## Finding the share of Sn replaced by Si at which SnO2 (Pbcn) reaches a chosen band gap

This part asks at which share of Sn replaced by Si the band gap of SnO2 (Pbcn) comes to 4.7 eV, with a tolerance of 0.2 eV. To answer this, calculations were run with r2SCAN in the unnamed code. No settings other than 0, 25, 50, 75 and 100 % can be used in the calculations.

The value at 0 %, the first setting tried, is 2.1 eV.

Since the first result was too low and it came from the setting at the very end of the range, the search had to move in the only direction left. This led to 50 %, which gave 3.4 eV.

The result is closer but still short of the target, so the next run is at 75 %, further in the same direction. It gives 4.7 eV.

The result is within the tolerance, so the search is complete after three runs.